The goal is to find the share of Br replaced by Cl that brings the band gap of MgZnBr4 (single layer) to 3.572 eV, with a tolerance of 0.040 eV. Each run is a PBEsol calculation in GPAW. In this exercise, calculations are limited to 0, 12.5, 75 and 100 %.

Our first run is at 12.5 %. The result is 3.667 eV. The value lies above the target, and one run alone does not show the direction. So we also calculate at 75 % and get 4.093 eV.

The direction was wrong. A run on the other side, at 0 %, gives 3.558 eV. This lies within the tolerance of the target, so no further runs are needed. For exactly 3.572 eV, interpolating between the runs gives a setting of about 1.6 %.

The table below lists all the runs described above, in the order in which they were made.

```
share replaced (%)  band gap (eV)
12.5                        3.667
75                          4.093
0                           3.558
```